## Finding the biaxial strain in the (0001) plane at which Al2SbAs (P3m1) reaches a target mean nearest-neighbour distance

For Al2SbAs (P3m1), we look for the biaxial strain in the (0001) plane that gives a mean nearest-neighbour distance of 2.529 Å within 0.002 Å. Each run is a calculation with PET-OMAD-S in UPET. The setup permits calculations at -2, -1, 0, +1 and +2 %, and no other values can be chosen.

We begin at +2 % and obtain 2.538 Å.

Because the current value is too high and stretching a crystal usually moves its atoms apart, the setting is moved accordingly. The run at +1 % gives 2.529 Å. With this value the target of 2.529 Å is met within the tolerance, and the search is finished.